**Which shear strain between [001] and [110] puts the mean nearest-neighbour distance of SrTiO3 (cubic perovskite) where I want it**

Using OFR2 in VASP, I vary the shear strain between [001] and [110] until the mean nearest-neighbour distance of SrTiO3 (cubic perovskite) is 2.1051 Å to within 0.0004 Å. Runs are possible at 0, +1.5, +3 and +4.5 % and at no other setting.

Run 1 at 0 %: 2.1110 Å. My starting point was already at the end of the range, and the result there was too high. That leaves only one direction to go, so the next run was +3 %, which gave 2.1053 Å. Good enough: the result is within tolerance, and I made two runs in total.